This section asks which of 9 crystals with the wurtzite structure reaches a minimum direct gap of 0.91 eV, to within 0.20 eV. Candidates are calculated one by one with B3PW91 in PySCF 2.15.1. Each crystal structure had first been relaxed using PBE. The table below gives the known mean atomic mass for every candidate.

| candidate | mean atomic mass (u) |
|---|---|
| GeSn | 96 |
| ZnS | 49 |
| AlN | 20 |
| InAs | 95 |
| GaN | 42 |
| SiGe | 50 |
| BN | 12 |
| InN | 64 |
| InP | 73 |

Within crystals with the wurtzite structure, earlier results show a trend. Those whose mean atomic mass is higher mostly have a minimum direct gap that is smaller. This trend guides which candidate is taken next.

GaN is calculated first. The result is 3.15 eV. Since the result lies above the target, a crystal with a higher mean atomic mass is taken next: InN, at 64 u, which gives 0.80 eV. With this result, the target of 0.91 eV is met within the tolerance. The crystal sought has thus been found.